Which of 8 crystals of space group P-3m1 has a density of 11.0 g/cm³, within 0.3 g/cm³? The density is calculated for one candidate at a time with r2SCAN in VASP 6.6.1. For every candidate, the mean atomic mass is already known. It is listed in the table below.

```
candidate  mean atomic mass (u)
Y2S3                         55
Al2PbC2                      57
Au5Pd3Sn8                   141
TaMoN2                       76
MgBe2P2                      21
HfTaAlC                     100
Cu3AuSn4                    108
Ti4W2CN                      73
```

For crystals of space group P-3m1, earlier results give a useful rule: when the mean atomic mass is higher, the density is mostly higher too. The choice below follows this rule.

Starting with MgBe2P2, we obtain 2.4 g/cm³.

Too low. Following the rule of thumb, we pick Cu3AuSn4, with a higher mean atomic mass of 108 u. The result is 9.1 g/cm³.

From the last two results, a straight line points to a mean atomic mass near 133 u. Au5Pd3Sn8 is nearest among those left, with 141 u, and gives 10.8 g/cm³.

This matches the target of 11.0 g/cm³ within the tolerance, so this crystal is the one we are looking for.